We ask at which pressure the mean nearest-neighbour distance of Sr2TaBiO6 (Amm2) reaches 2.0839 Å, within 0.0001 Å. PET-MAD-S 1.6 calculations in UPET answer this. Calculations are available only at 0, 1.5, 3 and 4.5 GPa.

At 0 GPa, the result is 2.0759 Å. The search began at an end of the available settings. That result falls short of the target. The next candidate is 1.5 GPa, on the only side left. It yields 2.0839 Å. This value is close enough to 2.0839 Å. The search is complete after two runs.